Target mean nearest-neighbour distance 2.108 Å, tolerance 0.030 Å, among 13 crystals that contain tin. Calculations one candidate at a time, MACE-MPA-0 in MACE. Known in advance for all candidates: the mean atomic mass.

| candidate | structure | mean atomic mass (u) |
|---|---|---|
| Mn3SnC | P-4m2 | 59 |
| YTaNi2Sn2 | R3m | 104 |
| BaSrHfSnO6 | Pmmm | 62 |
| BaSnPb2O6 | P4/mmm | 77 |
| Si2GeSnC | Cm | 52 |
| Zr2SnPb3O9 | Cmmm | 71 |
| SiGeSn2O8 | Imm2 | 39 |
| Cu3Sn | I4/mmm | 77 |
| Ba2SrZr2SnO9 | Cmmm | 54 |
| HfSn3O8 | P2/m | 55 |
| GeSn4 | R-3m | 109 |
| SnPb3S4 | Pm-3m | 109 |
| Ge5Sn | P-62m | 80 |

Among crystals that contain tin, those with a higher mean atomic mass have mostly had a larger mean nearest-neighbour distance in earlier results. The choice follows this trend.

Run 1: Zr2SnPb3O9. Result 2.206 Å. Since the value is above the target, BaSrHfSnO6 follows, with its lower mean atomic mass of 62 u. It gives 2.247 Å. The result for BaSrHfSnO6 moved away from the target, against the rule of thumb. The mean atomic mass is not all that counts. A lower mean atomic mass should lower the result. Candidate Si2GeSnC (52 u) gives 2.092 Å. That matches the target within tolerance. The search ends with this crystal.